We look for the strain along [001] under uniaxial stress at which ScTa2AlO8 (P2) has a minimum direct gap of 3.72 eV, within 0.01 eV, and run PBEsol calculations in GPAW to find it. We pick the answer from 0, +1, +2 and +3 %, because those are the only settings we can run.

We start at 0 % and get 3.79 eV. We begin at the edge of the range and get a value that is too high. This leaves one direction open, so we continue with +2 % and obtain 3.66 eV. The linear estimate from the last two runs points to about +1.1 %, so we run the nearest setting, +1 %, and get 3.72 eV. That is close enough to the target of 3.72 eV, and the search ends.